This section searches 9 crystals of two elements for a crystal with a density of 8.87 g/cm³, to within 0.20 g/cm³. Each candidate in turn is calculated in VASP 6.6.1 with rev-vdW-DF2.

For every candidate the mean atomic mass is known in advance. The values are given below.

| candidate | structure | mean atomic mass (u) |
|---|---|---|
| WS2 | R3m | 82.7 |
| SiC | P6_3/mmc | 20.0 |
| ZrS2 | P6_3/mmc | 51.8 |
| TaB | rock salt | 95.9 |
| Sb2Se3 | C2/m | 96.1 |
| FeO4 | C2/c | 24.0 |
| P2Te | P4/nmm | 63.2 |
| InCu2 | P6_3/mmc | 80.6 |
| MoF6 | Im-3m | 30.0 |

In the search that follows, one guide is the trend seen earlier for crystals of two elements: where the mean atomic mass is higher, the density is mostly higher as well.

For ZrS2, the first candidate, the calculation gives 3.87 g/cm³.

The result lies below the target. The next candidate therefore has a higher mean atomic mass, namely TaB at 95.9 u, and gives 13.21 g/cm³.

Drawing a straight line through the last two points, one expects the target at a mean atomic mass of roughly 75.4 u. The nearest remaining crystal is InCu2, with 80.6 u, which yields 8.81 g/cm³.

The crystal sought is therefore this one, found within the tolerance of the target after three runs.